We screen 10 crystals that contain niobium for a formation energy of -1.255 eV/atom, within 0.080 eV/atom, calculating one candidate after another with AM05 in Quantum ESPRESSO.

Each candidate's mean nearest-neighbour distance, as obtained in earlier calculations, is given in the table.

```
candidate                  mean nearest-neighbour distance (Å)
LiNbO3 (P4mm)                                            1.924
LiNbO3 (cubic perovskite)                                2.130
NbVC (P3m1)                                              2.073
Hf2NbC2N (P3m1)                                          2.241
ZrNbCN (P4/mmm)                                          2.244
NbWMo2 (P4/mmm)                                          2.741
K2TaNbO6 (P4/mmm)                                        2.158
ScNbO4 (P-4m2)                                           2.004
Nb3MoN4 (P-6m2)                                          2.173
NbN (NiAs type)                                          2.191
```

Among crystals that contain niobium, a larger mean nearest-neighbour distance has mostly gone with a higher formation energy in earlier results. The search uses this as a guide. The formation energy of K2TaNbO6, the first candidate, comes out as -2.556 eV/atom. Too low, so we move to a larger mean nearest-neighbour distance: ZrNbCN, with 2.244 Å, gives -1.179 eV/atom. With the target of -1.255 eV/atom met within tolerance, this crystal ends the search. In total, two runs were made.